Searching among crystals of space group P2_1 for a chosen formation energy

This section asks which of 15 crystals of space group P2_1 reaches a formation energy of -2.533 eV/atom, to within 0.100 eV/atom. Candidates are calculated one by one with PBEsol in VASP 6.6.1.

Earlier calculations give the mean nearest-neighbour distance of every candidate. These values are collected in the table below.

```json
[
  {"candidate": "VWO4", "mean nearest-neighbour distance (Å)": 1.922},
  {"candidate": "CoNiSiGe", "mean nearest-neighbour distance (Å)": 2.335},
  {"candidate": "WMoSe6", "mean nearest-neighbour distance (Å)": 2.388},
  {"candidate": "AlInAg2Se4", "mean nearest-neighbour distance (Å)": 2.459},
  {"candidate": "NbInS2O2", "mean nearest-neighbour distance (Å)": 2.166},
  {"candidate": "Na5AlSe2S2", "mean nearest-neighbour distance (Å)": 2.541},
  {"candidate": "CoPdGe2", "mean nearest-neighbour distance (Å)": 2.396},
  {"candidate": "MnPtSiGe", "mean nearest-neighbour distance (Å)": 2.367},
  {"candidate": "PdRuSiGe", "mean nearest-neighbour distance (Å)": 2.469},
  {"candidate": "Ge4SnPb", "mean nearest-neighbour distance (Å)": 2.533},
  {"candidate": "Ru2SiPb", "mean nearest-neighbour distance (Å)": 2.463},
  {"candidate": "TiGeO4", "mean nearest-neighbour distance (Å)": 1.764},
  {"candidate": "YAlInN3", "mean nearest-neighbour distance (Å)": 1.997},
  {"candidate": "CaLiSiHO4", "mean nearest-neighbour distance (Å)": 1.584},
  {"candidate": "HfNbO4", "mean nearest-neighbour distance (Å)": 2.047}
]
```

Earlier results for crystals of space group P2_1 point to a relation between mean nearest-neighbour distance and formation energy. A larger mean nearest-neighbour distance mostly comes with a higher formation energy. The search is guided by this relation.

The first calculation is for PdRuSiGe. It yields a formation energy of -0.501 eV/atom. Since the result is too high, VWO4 is chosen next for its smaller mean nearest-neighbour distance of 1.922 Å. It yields -2.256 eV/atom. Line through the last two results: mean nearest-neighbour distance ≈ 1.836 Å. Nearest candidate left is TiGeO4 at 1.764 Å. It gives -2.361 eV/atom. Since the result lies above the target, a crystal with a smaller mean nearest-neighbour distance is taken next: CaLiSiHO4, at 1.584 Å, which gives -2.576 eV/atom. CaLiSiHO4 meets the target of -2.533 eV/atom with -2.576 eV/atom. The search ends after four runs.